### Finding the biaxial strain in the (010) plane that gives K8LiAlP4 (C2/m) a chosen mean nearest-neighbour distance

We want the biaxial strain in the (010) plane at which K8LiAlP4 (C2/m) has a mean nearest-neighbour distance of 2.8592 Å, give or take 0.0010 Å, and find it with PBE in VASP. The runs are restricted to 0, +0.5, +1 and +1.5 %. No other settings can be used.

A first calculation at 0 % yields 2.8375 Å. The current value is too low. It is known that stretching a crystal usually moves its atoms apart, so +0.5 % is the sensible next step. The run at +0.5 % gives 2.8447 Å. The linear estimate based on the last two results is about +1.51 %, so the next run is at +1.5 %, the nearest available setting. It gives 2.8594 Å. That is within the tolerance, and the search is complete.